At what biaxial strain in the (100) plane does the volume per atom of Ta3V2CrC6 (C2/m) come to 10.49 Å³ (within 0.02 Å³)? To find out, we ran PET-OMat-S calculations in UPET. The available settings are 0, +0.8, +1.6 and +2.4 %, and no others can be run.

The first run, at 0 %, gives 10.16 Å³. Given that stretching a crystal usually gives it more volume, and with the last value too low, the search moves on to +1.6 %. That run gives 10.39 Å³. A linear estimate from the last two runs gives about +2.30 %. The nearest setting we can use is +2.4 %, and it gives 10.50 Å³. That lands within the tolerance, so we are done after three runs.